Biaxial strain in the (0001) plane needed to reach a target density in NbWCN (P3m1)

Using PBE in Quantum ESPRESSO, we determine at which biaxial strain in the (0001) plane the density of NbWCN (P3m1) comes to 11.230 g/cm³, within 0.020 g/cm³. Keep in mind that runs exist only for 0, +0.75, +1.5 and +2.25 %, so the answer must be one of these settings.

A first calculation at 0 % yields 11.655 g/cm³. Because stretching a crystal usually lowers its density, a result that is too high tells us which side to search on. The next run uses +1.5 % and gives 11.372 g/cm³. A straight line through the last two runs reaches the target at about +2.25 %. The nearest available setting is +2.25 %, which gives 11.234 g/cm³. This is within the tolerance, so the search ends here.